This search covered 10 crystals of space group P-6m2 and sought a bulk modulus of 60.64 GPa, within 10.00 GPa. Each candidate was calculated individually with PET-MAD-S 1.6 using UPET.

Earlier calculations had provided the volume per atom for every candidate, as summarised in the following table.

```json
[
  {"candidate": "Zr2W3N5", "volume per atom (Å³)": 10.939},
  {"candidate": "Nb2Mo3N5", "volume per atom (Å³)": 10.415},
  {"candidate": "K2ZnCdBi2", "volume per atom (Å³)": 34.696},
  {"candidate": "Rb4PCl", "volume per atom (Å³)": 35.951},
  {"candidate": "HfMo5N6", "volume per atom (Å³)": 10.237},
  {"candidate": "TiMo3N4", "volume per atom (Å³)": 9.934},
  {"candidate": "Hf6AlSiC4", "volume per atom (Å³)": 14.809},
  {"candidate": "LiTaNCl", "volume per atom (Å³)": 13.178},
  {"candidate": "W2SiC", "volume per atom (Å³)": 12.500},
  {"candidate": "Cs3IBr2", "volume per atom (Å³)": 51.544}
]
```

Among crystals of space group P-6m2, a larger volume per atom had mostly gone with a lower bulk modulus in earlier results, and this was used to select the next candidate.

First, 277.86 GPa was obtained for W2SiC.

The result exceeded the target, so a candidate with a larger volume per atom was calculated next. For K2ZnCdBi2, with 34.696 Å³, the result was 21.91 GPa.

To raise the result, we selected Hf6AlSiC4, whose volume per atom of 14.809 Å³ was smaller, and obtained 158.21 GPa.

The interval from 14.809 Å³ to 34.696 Å³ in volume per atom was indicated by the results and the search rule as the location of the wanted crystal. No untried candidate lay within it, so the search was closed. The closest computed value was that of K2ZnCdBi2, 21.91 GPa.